The aim was to find, among 9 crystals that contain gallium, a crystal whose band gap is 3.659 eV to within 0.100 eV. Each candidate was calculated separately using PBE in VASP. From earlier calculations, the formation energy is already available for all candidates:

| candidate | structure | formation energy (eV/atom) |
|---|---|---|
| Sc3GaO6 | Cm | -3.032 |
| GaAlN2 | Ima2 | -0.923 |
| LaLuGa2O6 | P4/mmm | -2.470 |
| Ga3InSbAs3 | Pmm2 | -0.245 |
| Ga2BC2 | I4/mmm | 0.682 |
| ZrGa8 | I4/mmm | -0.078 |
| Al4Ga8C3 | C2 | 0.268 |
| AlGaSbP | I2_12_12_1 | -0.269 |
| Al2GaInO6 | P-3m1 | -2.311 |

For crystals that contain gallium, previous results indicate that the formation energy and the band gap tend to move in opposite directions: where the formation energy is higher, the band gap is mostly smaller. This informs the order of candidates.

1. The first candidate is GaAlN2, with a calculated band gap of 2.611 eV.
2. The value is too low. Moving to a lower formation energy, the next candidate was Al2GaInO6, with -2.311 eV/atom, and it gave 2.473 eV.
3. The result for Al2GaInO6 moved away from the target, against the rule of thumb, so the formation energy is evidently not all that counts. Since the result is below the target, I chose a crystal with a lower formation energy, namely Sc3GaO6 (-3.032 eV/atom), which gave 3.643 eV.

This crystal is therefore the one that was sought.